# Tuning the lattice parameter b of Nb2SiC (Pmmn) by pressure

The question is: what pressure brings the lattice parameter b of Nb2SiC (Pmmn) to 4.6791 Å, to within 0.0060 Å? The calculations use PET-OMAD-S in UPET. For this question, the set of allowed settings is fixed: 0, 4, 8, 12 and 16 GPa.

Starting at 16 GPa, the calculation gives 4.5911 Å. The next run uses 12 GPa and gives 4.6189 Å. This choice follows from two facts: the value so far is too low, and pressure usually shortens the lattice parameters. A linear estimate from the last two runs puts the target near 3.3 GPa. We use the closest available setting, 4 GPa. It gives 4.6803 Å. No further runs are needed, because this value is within the tolerance. In total, the search took three runs.